This search goes through 11 crystals that contain cadmium for a volume per atom of 25.95 Å³, within 0.80 Å³. PBEsol calculations in the unnamed code treat one candidate at a time. Candidates with their known mean atomic mass:

```json
[
  {"candidate": "Zn3CdSe2S2", "structure": "P3m1", "mean atomic mass (u)": 66.33},
  {"candidate": "Mg2Cd2TeS3", "structure": "R3m", "mean atomic mass (u)": 62.15},
  {"candidate": "BaCd", "structure": "CsCl type", "mean atomic mass (u)": 124.87},
  {"candidate": "Ca2CdO3", "structure": "P-3m1", "mean atomic mass (u)": 40.09},
  {"candidate": "ZnCdHgTe3", "structure": "Imm2", "mean atomic mass (u)": 126.86},
  {"candidate": "Cd6SeS5", "structure": "P-4m2", "mean atomic mass (u)": 76.14},
  {"candidate": "AlCdSbTe", "structure": "R3m", "mean atomic mass (u)": 97.19},
  {"candidate": "MgCd5Se6", "structure": "P3m1", "mean atomic mass (u)": 88.35},
  {"candidate": "Zn5Cd5Te8S2", "structure": "Cm", "mean atomic mass (u)": 98.69},
  {"candidate": "CaCdSi2O6", "structure": "C2/c", "mean atomic mass (u)": 30.47},
  {"candidate": "ZnCd3S4", "structure": "I-42m", "mean atomic mass (u)": 66.36}
]
```

Among crystals that contain cadmium, a higher mean atomic mass has mostly gone with a larger volume per atom in earlier results. The choice follows this trend. Starting with BaCd gives 35.75 Å³. Since the value is too high, MgCd5Se6 is tried next for its lower mean atomic mass of 88.35 u. It gives 27.81 Å³. By a straight line through the two latest results, the target lies near a mean atomic mass of 79.79 u. Cd6SeS5, at 76.14 u, is nearest and gives 25.24 Å³. That matches 25.95 Å³ within the tolerance. The search stops after three runs.